This search covers 17 crystals that contain sodium. The goal is a band gap of 0.99 eV, within 0.10 eV. Each candidate is calculated in turn with r2SCAN in the unnamed code. The table below lists the mean nearest-neighbour distance of each candidate. These values come from earlier calculations.

```
candidate,mean nearest-neighbour distance (Å)
NaTlTe2 (I-4m2),3.201
NaInTe2 (I4/mcm),3.011
Ba2NaCu2AgO4 (P-1),2.039
BaNaTiBiO6 (F-43m),2.154
Na6SO5 (P3),1.948
KNaH2S2 (Pm),1.841
NaHg2 (P6/mmm),3.039
NaLaTi2O6 (P4/mmm),2.082
Na2PdF4 (P2_1/c),2.059
NaW2S4 (P2/m),2.490
NaNbO3 (R3c),1.987
BaNaHfBiO6 (F-43m),2.240
Na2HfZnO4 (C2/m),2.171
Na6BiSb (P-6m2),3.130
Na4Mg4SbP3 (Cm),2.682
Na3ClF2 (C2/c),2.326
NaAu4Sb2 (R-3m),2.825
```

For crystals that contain sodium, earlier data link mean nearest-neighbour distance and band gap in opposite directions. A larger mean nearest-neighbour distance mostly comes with a smaller band gap. The search follows this link.

The first crystal tried is Na2HfZnO4, with a band gap of 3.60 eV.

The value is too high. The next crystal, NaInTe2, has a larger mean nearest-neighbour distance of 3.011 Å. The result is 1.02 eV.

This matches the target of 0.99 eV within the tolerance. The search ends with this crystal.